I wanted to find out which of 13 crystals of space group I4/mmm had a formation energy of -1.05 eV/atom, within 0.10 eV/atom. The candidates were calculated one at a time with LDA in Quantum ESPRESSO 7.5. Before the search, the mean nearest-neighbour distance of each candidate was collected from earlier calculations:

| candidate | mean nearest-neighbour distance (Å) |
|---|---|
| TaMo2 | 2.711 |
| La2Hf3Ag2O10 | 2.070 |
| W4N3 | 2.105 |
| La2Ag2Ge3O10 | 1.957 |
| Mo4N3 | 2.096 |
| La2Ti3Ag2O10 | 1.977 |
| TaAl3 | 2.683 |
| Sc2InN3 | 2.195 |
| CaRh2Si2 | 2.503 |
| Ca2CuCl2O2 | 2.273 |
| Pb5SeS4 | 2.915 |
| LaNi2P2 | 2.420 |
| SnPb4Se5 | 2.983 |

Earlier results for crystals of space group I4/mmm showed that those with a larger mean nearest-neighbour distance mostly had a higher formation energy, and this was used to guide the choice of candidates. I started with Ca2CuCl2O2, which gave -2.38 eV/atom. This was too low, so a crystal with a larger mean nearest-neighbour distance was chosen next: TaMo2, whose mean nearest-neighbour distance was 2.711 Å. It gave -0.17 eV/atom. A linear estimate from the last two results placed the target at a mean nearest-neighbour distance of about 2.537 Å. The nearest candidate left was CaRh2Si2 (2.503 Å), which gave -1.05 eV/atom. This crystal was therefore the one sought, found after three runs.